Finding a crystal of a chosen minimum direct gap among films with (110) faces

A search is made among 11 films with (110) faces for a minimum direct gap of 3.886 eV, within 0.100 eV. One candidate at a time is calculated, with LDA in VASP 6.6.1.

Values of mean nearest-neighbour distance from earlier calculations are given for each candidate in the table below.

```
candidate	crystal structure	film	mean nearest-neighbour distance (Å)
AgInTe2(110)	I-42d	4.5 Å	2.683
Ga2SbAs(110)	–	9 Å, As at the surface	2.500
SiO2(110)	rutile	14.7 Å	1.734
BN(110)	zinc blende	16.7 Å	1.529
CdTe(110)	zinc blende	11.4 Å	2.749
BaS(110)	rock salt	8.9 Å	2.995
GaN(110)	zinc blende	7.9 Å	1.884
Si2N2O(110)	–	14 Å, N at the surface	1.652
Sc2Si2O7(110)	C2/m	10.1 Å	1.702
LiSi2N3(110)	Cmc2_1	13.7 Å	1.741
AlP(110)	zinc blende	5.8 Å	2.330
```

Earlier results for films with (110) faces show that those with a larger mean nearest-neighbour distance mostly have a smaller minimum direct gap. This was used to guide the choice. A first calculation, for LiSi2N3(110), gives 3.738 eV. Since the last value falls short of the target, a candidate with a smaller mean nearest-neighbour distance is chosen. Sc2Si2O7(110) (1.702 Å) gives 4.354 eV. Since the last value exceeds the target, a candidate with a larger mean nearest-neighbour distance is chosen. SiO2(110) (1.734 Å) gives 3.841 eV. This crystal is the one sought, and the search ends.